**Target mean nearest-neighbour distance within crystals of two elements**

This search covers 16 crystals of two elements. It seeks a mean nearest-neighbour distance of 2.46 Å (tolerance 0.04 Å) and calculates it with MACE-MPA-0 in MACE for one candidate at a time.

Already available for all candidates is the mean atomic mass:

| candidate | mean atomic mass (u) |
|---|---|
| SrCl2 (fluorite) | 52.84 |
| NiCu (R-3m) | 61.12 |
| Zr5Sn3 (P6_3/mcm) | 101.53 |
| TiS (rock salt) | 39.96 |
| TaW (Imma) | 182.39 |
| NiSi2 (P-3m1) | 38.29 |
| GaSb (R-3m) | 95.74 |
| Cu2W (P6/mmm) | 103.64 |
| NiCu3 (Pmmm) | 62.33 |
| CuO (P4_2/mmc) | 39.77 |
| Rb3Sr (Cu3Au type) | 86.01 |
| Au3Sn (Fm-3m) | 177.41 |
| TiGe (P6_3/mmc) | 60.25 |
| Si3C (R-3m) | 24.07 |
| GdPt3 (Cu3Au type) | 185.62 |
| Pd2Te3 (R-3) | 119.13 |

The choice is guided by earlier results for crystals of two elements: where the mean atomic mass is higher, the mean nearest-neighbour distance is mostly larger as well.

The first candidate is TiGe. Its mean nearest-neighbour distance comes out at 2.53 Å. Above the target. A lower mean atomic mass is tried with TiS (39.96 u), which gives 2.44 Å. This is the crystal the search was for, and no further candidate is checked.